Using TM in VASP, I calculated the formation energy for one candidate at a time, to find which of 12 crystals of four elements reaches -2.755 eV/atom within 0.100 eV/atom. The table below lists the mean atomic mass of each candidate, which was known beforehand:

| candidate | structure | mean atomic mass (u) |
|---|---|---|
| Cd5HgTe4Se2 | P3m1 | 119 |
| Ba2ScSnO6 | Fm-3m | 53 |
| ZrHf3CN3 | Amm2 | 85 |
| Zn2GaCuS4 | I-42m | 49 |
| La4SnPb3O4 | I4mm | 113 |
| AlIrWMo | Pmmm | 125 |
| BeCd5Te4Se2 | P3m1 | 103 |
| Ga3AuAs2Se2 | P-4m2 | 89 |
| ZrTaCo4Si4 | Cmmm | 62 |
| SiSnPb2Sb4 | I-4 | 131 |
| Ba2ScHfO6 | Fm-3m | 59 |
| MgZrTlIr | F-43m | 128 |

The search was guided by a trend seen in earlier results for crystals of four elements, namely that a higher mean atomic mass mostly comes with a higher formation energy.

For BeCd5Te4Se2, the first candidate, the result was -0.343 eV/atom. As the value was too high, I moved to Ba2ScSnO6, whose mean atomic mass of 53 u is lower. It gave -2.724 eV/atom. This is the crystal I was looking for, so the search ends here.